Screening films that contain tin to match a target surface energy

Which of 11 films that contain tin had a surface energy of 1.162 J/m², within 0.030 J/m²? To find out, we calculated the surface energy of one candidate at a time, using LDA in CP2K.

Earlier calculations had given us the mean nearest-neighbour distance for each candidate. The table below lists them.

```
candidate,crystal structure,film,mean nearest-neighbour distance (Å)
SnPbTeSe(11-20),R3m,6.6 Å,2.76
GeSnTeS(11-20),R3m,4.2 Å,2.55
Cu2Sn3(0001),P6_3/mmc,12.6 Å,2.60
MgSnO3(0001),R-3,9.4 Å,1.98
CoSn(10-10),P6/mmm,6.0 Å,2.49
Si2Sn(110),I4_1/amd,5.2 Å,2.42
SnSe(110),rock salt,10.5 Å,2.83
SnC(11-20),R-3m,3.5 Å,1.75
Sn2SeS(100),Pmn2_1,6.2 Å,2.52
Sn2TeSe(100),C2/m,14.2 Å,2.88
GeSnTeSe(11-20),R3m,8.3 Å,2.66
```

Our choice was guided by earlier results for films that contain tin. In those, a larger mean nearest-neighbour distance had mostly come with a lower surface energy. As the first candidate we took GeSnTeS(11-20). The result was 0.320 J/m². Since the value was too low, the next candidate needed a smaller mean nearest-neighbour distance. We took MgSnO3(0001) (1.98 Å), which gave 1.225 J/m². We were above the target. Following the rule of thumb, we tried Si2Sn(110), whose mean nearest-neighbour distance of 2.42 Å is larger. The result was 1.149 J/m². That was close enough, and we had found the crystal we were after.